**Reaching a set mean nearest-neighbour distance in Si5GeP8 (Pm) by varying the biaxial strain in the (010) plane**

The question is which biaxial strain in the (010) plane gives Si5GeP8 (Pm) a mean nearest-neighbour distance of 2.2494 Å, to within 0.0020 Å. I answered it with SevenNet-0 calculations in SevenNet. Runs are only available at -3, -1.5, 0, +1.5 and +3 %.

First run at 0 %, result 2.2637 Å. The value is too high, and since stretching a crystal usually moves its atoms apart, the next run uses −1.5 %. It gives 2.2544 Å. Drawing a straight line through the last two results gives about −2.3 %. At −3 %, the closest setting, the result is 2.2440 Å. There is no setting that hits 2.2494 Å. It falls between the results of the adjacent settings −3 % and −1.5 %, both outside the tolerance. Closest: −1.5 %, with 2.2544 Å. By linear interpolation the target corresponds to about −2.2 %.